# Screening crystals that contain titanium for a target elastic constant C11

The aim is to find, among 10 crystals that contain titanium, one with an elastic constant C11 of 360.8 GPa, within 10.0 GPa. We calculate the elastic constant C11 for one candidate at a time with PET-OMat-S in UPET 0.3.1. Earlier calculations have already provided the formation energy for all candidates. They are:

\begin{tabular}{lr}
\hline
candidate & formation energy (eV/atom) \\
\hline
Ti2Al9W (P4/mmm) & -0.228 \\
TiNbCr2N2 (P4mm) & -0.902 \\
Ti2NbAlRu4 (R-3m) & -0.676 \\
HfTiSi (R3m) & -0.183 \\
TiVMnCu (P4mm) & -0.122 \\
Hf2Ti2N3 (R3m) & -1.481 \\
TiTaNb2Ni8 (R3m) & -0.238 \\
HfTi3C3N (R3m) & -1.136 \\
TiCrWN3 (P-3m1) & -0.717 \\
TiAl2Ag (R3m) & -0.070 \\
\hline
\end{tabular}

Earlier results for crystals that contain titanium show that those with a higher formation energy mostly have a lower elastic constant C11. This helps decide which candidate to try next.

We start with TiTaNb2Ni8, which gives 321.6 GPa. Since that is too low, we pick Ti2NbAlRu4, whose formation energy is lower at -0.676 eV/atom. Its result is 353.0 GPa. That fits, so the search stops with this crystal.